This search asks at which strain along [100] under uniaxial stress Ba2SrTi3O9 (Pmm2) reaches a transverse strain of 0.36 %, within 0.03 %. VASP with r2SCAN supplies the values. Only the settings -1, -0.5, +0.5 and +1 % are available for a run, and the search stays within them.

The search begins at +0.5 %, which gives −0.17 %. The current result is too low. Since a crystal that is stretched in one direction usually shrinks across it, the next run moves to −0.5 %, which gives 0.17 %.

Drawing a straight line through the last two results, we expect the target at about −1.06 %. The closest setting we can use is −1 %, which yields 0.36 %. That is close enough to the target of 0.36 %, and the search ends here.